The aim is to find which of 14 point defects in crystals that contain gallium has a change in volume per atom of 1.76 %, within 0.09 %. The change in volume per atom is calculated for one candidate at a time with r2SCAN+D3(BJ) in VASP. Earlier calculations give the distance to the site's neighbours for every candidate, as shown in the following table.

```
candidate    crystal structure                      defect  mean distance to neighbours (Å)
Ga5Sb2AsP2                 R3m                      20% Zn                             2.55
Ga4In2Se3S3                 Cm                    8.33% Si                             2.33
AlGaIn2Te4                P3m1  Ge-doped, cell of 32 atoms                             2.72
Ga8Se5S3                  P3m1                    12.5% Si                             2.39
Ga3InSe4                  P3m1   P-doped, cell of 32 atoms                             2.33
Ga2TeSe                  P-6m2  Cl-doped, cell of 32 atoms                             2.57
Ga3InTe4                  P3m1                    16.7% Si                             2.57
Ga3InTe2Se2               P3m1  As-doped, cell of 32 atoms                             2.46
Ga3InS4                   P3m1  As-doped, cell of 32 atoms                             2.38
GaInTe2                   P3m1                    5.56% Br                             2.86
GaIn3TeSe3                P3m1                    16.7% Si                             2.49
GaIn3Se4                  P3m1                     6.25% I                             2.96
Ga2Tl2TeSe3                R3m                    16.7% Sb                             2.61
Ga4TeSe2S                 P3m1   P-doped, cell of 32 atoms                             2.32
```

The choice is guided by earlier results for point defects in crystals that contain gallium: a larger change in volume per atom is mostly found where the distance to the site's neighbours is larger.

The search starts with Ge-doped AlGaIn2Te4, which gives 0.26 %.

The result is too low, so the next candidate has a larger distance to the site's neighbours: GaIn3Se4 with 6.25% I, at 2.96 Å. It gives 1.81 %.

With this result the target of 1.76 % is met, and the search stops after two runs.